At what biaxial strain in the (110) plane does the density of GaSb (zinc blende) reach 5.582 g/cm³, to within 0.010 g/cm³? This is answered with a series of PET-MAD-S 1.6 calculations in UPET 0.3.1. No intermediate settings are available, as runs are limited to -1, 0, +1 and +2 %.

The first run, at 0 %, gives 5.501 g/cm³. At this point the result is too low. It is known that stretching a crystal usually lowers its density, so the search moves to −1 %, obtaining 5.579 g/cm³. With this value inside the tolerance, the workflow finishes.